Which of the crystals that contain lead has the wanted minimum direct gap

The target is a minimum direct gap of 1.4 eV, within 0.1 eV. There are 11 crystals that contain lead to choose from. Candidates are calculated one by one, using r2SCAN+D3(BJ) in VASP 6.6.1. We start from known values. Earlier calculations give the formation energy of all candidates, listed here.

\begin{tabular}{lrr}
\hline
candidate & structure & formation energy (eV/atom) \\
\hline
SrPbH4 & P4/nmm & -0.2032 \\
SrPbBr4 & P4/nmm & -1.7619 \\
Si3PbC4 & Pmm2 & 0.1677 \\
HgPbSe2 & R3m & -0.2469 \\
CsPbI3 & cubic perovskite & -1.3755 \\
GePbBr6 & P312 & -0.8780 \\
CsPbBr3 & cubic perovskite & -1.6521 \\
PbI2 & P3m1 & -0.9974 \\
Si4PbC5 & P3m1 & 0.1683 \\
Mg3PbSe2S2 & Cmmm & -1.2918 \\
SnPbAs2 & R3m & -0.0092 \\
\hline
\end{tabular}

The choice is guided by earlier results. In crystals that contain lead, the formation energy and the minimum direct gap mostly move in opposite directions. A higher formation energy points to a smaller minimum direct gap. The first calculation is for CsPbBr3. It gives a minimum direct gap of 2.0 eV. This lies above the target. A higher formation energy should help. PbI2 is taken next, with a formation energy of -0.9974 eV/atom. The result is 2.7 eV. This step went the wrong way. PbI2 was chosen for its formation energy, but the result moved away. The formation energy alone does not decide. The search continues. To bring the value down I need a higher formation energy, so I calculate Si3PbC4 (0.1677 eV/atom) and find 1.4 eV. That is close enough to 1.4 eV. So this crystal is the answer. It took three runs.